**The minimum direct gap of crystals that contain germanium: locating a chosen value**

One at a time, 11 crystals that contain germanium are calculated with HSE03 in the unnamed code until one shows a minimum direct gap of 2.608 eV, within 0.200 eV. The crystal structures had been relaxed with PBEsol before these calculations. Each candidate's mean atomic mass is known beforehand and appears in the table below.

\begin{tabular}{lr}
\hline
candidate & mean atomic mass (u) \\
\hline
ZrTiGePbO6 (Pmm2) & 51.49 \\
HfGeO4 (Cmmm) & 52.52 \\
Ca2GeO4 (I4/mmm) & 30.97 \\
Si3Ge3N8 (C2) & 29.59 \\
Ru2SiGe (P2\_1) & 75.71 \\
Ge3P4 (P31c) & 48.83 \\
ZrGeO4 (Cmmm) & 37.98 \\
Sc2SiGeO7 (Cm) & 27.51 \\
Mg3Zn2GeO6 (P3m1) & 31.02 \\
SiGe7 (P3m1) & 67.06 \\
Si9Ge5 (R3m) & 43.99 \\
\hline
\end{tabular}

Earlier results for crystals that contain germanium show that those with a higher mean atomic mass mostly have a smaller minimum direct gap, which guides the choice among these candidates.

First comes Mg3Zn2GeO6, with a minimum direct gap of 1.862 eV.

That is too low, so a crystal with a lower mean atomic mass comes next: Sc2SiGeO7, whose mean atomic mass is 27.51 u. It gives 6.404 eV.

By a linear estimate from the last two results, the target corresponds to a mean atomic mass of about 30.44 u. The closest remaining candidate, Ca2GeO4 at 30.97 u, gives 5.320 eV.

The search ends here without a suitable crystal. Its guiding rule, applied to the results obtained so far, points to a mean atomic mass between 30.97 u and 31.02 u, yet no remaining candidate lies in this interval. Closest was Mg3Zn2GeO6, with 1.862 eV.